This section concerns the biaxial strain in the (0001) plane needed for the in-plane stress of Si3SnO8 (P3) to reach 2.6 GPa, within a tolerance of 0.2 GPa. I ran PBEsol calculations in VASP at successive settings. Calculations can be carried out only at the following settings: -3, -1.5, +1.5 and +3 %.

I started the search at +1.5 %, which gave 0.8 GPa. It is known that more stretching needs more tensile stress. As my value so far was too low, I moved to +3 %, where the calculation gave 2.6 GPa. This lies within the tolerance around the target of 2.6 GPa, so I ended the search after two runs.